## Volume per atom of HfB2 (P6/mmm) as a function of strain along [0001] under uniaxial stress

Calculations with PBEsol in VASP are used to find the strain along [0001] under uniaxial stress that brings the volume per atom of HfB2 (P6/mmm) to 9.817 Å³ within 0.020 Å³. Only the following settings can be evaluated: -3, -1.5, 0, +1.5 and +3 %.

The starting point is 0 %. The result there is 9.730 Å³. At this stage the result is too low. It is known that stretching a crystal usually gives it more volume. The search therefore moves to +3 %, where the value is 9.916 Å³. A linear estimate from the last two runs places the target near +1.4 %. The run is therefore made at +1.5 %, the closest available setting, and gives 9.821 Å³. This meets the tolerance, and the search is complete after three runs.